This memo records a search among 12 films with (11-20) faces for a surface energy of 2.351 J/m² within 0.100 J/m², calculating one candidate at a time with LDA in the unnamed code. Known mean nearest-neighbour distances of the candidates, from earlier calculations, are as follows.

```
candidate,crystal structure,film,mean nearest-neighbour distance (Å)
TaPbS2(11-20),P6_3/mmc,4.9 Å,2.491
CaMn2AsP(11-20),P3m1,3.7 Å,2.350
NiCu3(11-20),R-3m,7.4 Å,2.384
MgSnN2(11-20),R3m,8.4 Å,1.997
TiWC2(11-20),R-3m,4.5 Å,2.068
WMo2C3(11-20),P-6m2,5.8 Å,2.070
Al2InBSb4(11-20),R3m,6.3 Å,2.452
MoSiC2(11-20),P6_3mc,7.7 Å,1.873
HfWN2(11-20),P-6m2,5.8 Å,2.066
GaAlP2(11-20),P3m1,7.6 Å,2.303
LaYO3(11-20),P-3m1,3.8 Å,2.149
NbN(11-20),WC type,10.2 Å,2.141
```

Among films with (11-20) faces, mean nearest-neighbour distance and surface energy mostly move in opposite directions in earlier results: a larger mean nearest-neighbour distance goes with a lower surface energy. The search uses this.

The first candidate is LaYO3(11-20), with a surface energy of 1.196 J/m². The result is below the target, so the next candidate has a smaller mean nearest-neighbour distance: MgSnN2(11-20), at 1.997 Å. It gives 1.604 J/m². Since the value falls short of the target, MoSiC2(11-20) is chosen next for its smaller mean nearest-neighbour distance of 1.873 Å. Result: 2.263 J/m². This crystal satisfies the requirement, so no further candidates are checked. Total: three runs.